# Search among crystals of space group P-3m1 for a given density of states near the Fermi level

Question: which of 8 crystals of space group P-3m1 has a density of states near the Fermi level of 0.297 states/eV per atom, within 0.010 states/eV per atom? The density of states near the Fermi level is calculated with PW91 in Quantum ESPRESSO, one candidate at a time. Earlier calculations give the following values of the volume per atom for the candidates.

```json
[
  {"candidate": "ZrNb2N3", "volume per atom (Å³)": 11.2},
  {"candidate": "Zr2HfCN2", "volume per atom (Å³)": 12.3},
  {"candidate": "TiNb2N3", "volume per atom (Å³)": 10.4},
  {"candidate": "HfNb2N3", "volume per atom (Å³)": 11.1},
  {"candidate": "SrAl2Ge2", "volume per atom (Å³)": 23.5},
  {"candidate": "HfTi2CN2", "volume per atom (Å³)": 10.6},
  {"candidate": "HfNb2CN2", "volume per atom (Å³)": 11.3},
  {"candidate": "SrAl2Si2", "volume per atom (Å³)": 22.8}
]
```

The selection uses a trend seen in earlier results for crystals of space group P-3m1: a larger volume per atom mostly comes with a lower density of states near the Fermi level.

HfNb2N3 is taken first. Result: 0.442 states/eV per atom. This is too high, so a crystal with a larger volume per atom is next: Zr2HfCN2, with a volume per atom of 12.3 Å³. It gives 0.290 states/eV per atom. This crystal satisfies the tolerance for the target value 0.297 states/eV per atom, which ends the search after two runs.